Objective: identify which of 8 crystals that contain silver has an effective hole mass of 0.889 mₑ, within 0.020 mₑ. The effective hole mass is calculated for one candidate at a time with mBJ in VASP 6.6.1. Atomic positions and cell parameters were taken from a preceding PBE relaxation.

Earlier calculations give the following values of band gap for the candidates.

```
candidate   structure  band gap (eV)
CuAg2TeS3I         Cm           1.32
TaNbAg2O6        P4/m           1.54
YAgO2            R-3m           2.75
Li6AgBiO6        R-3m           2.17
K2AgSb           Cmcm           1.91
Al5AgSe8        F-43m           1.00
ZnAg2O2        P2_1/c           0.55
AgHgAsS3           Cc           1.78
```

The choice is guided by earlier results for crystals that contain silver: in these, the effective hole mass is mostly larger where the band gap is larger. The search begins with Al5AgSe8, which gives 0.955 mₑ. The value is too high. ZnAg2O2, with its smaller band gap of 0.55 eV, is calculated next and yields 0.880 mₑ. This crystal is the one sought, and the search ends.